At which pressure does the lattice parameter c of SiC (R3m) come to 37.415 Å, within 0.050 Å? I answered this with PBEsol calculations in VASP 6.6.1. The settings are limited to 0, 5, 10 and 20 GPa, so any run has to use one of them.

The first run, at 0 GPa, gave 37.794 Å. At this point the result was too high. It is known that pressure usually shortens the lattice parameters, and that told me which side to search on. The next setting was 10 GPa, with a result of 37.269 Å. The last two runs put the target at about 7.2 GPa on a straight line. At 5 GPa, the nearest available setting, I got 37.520 Å. This search ended without a match. 5 GPa and 10 GPa are next to each other among the available settings, and their results enclose 37.415 Å, yet both fall outside the tolerance. I record 5 GPa as the closest, with 37.520 Å. Interpolating linearly between them puts the target at about 7.1 GPa.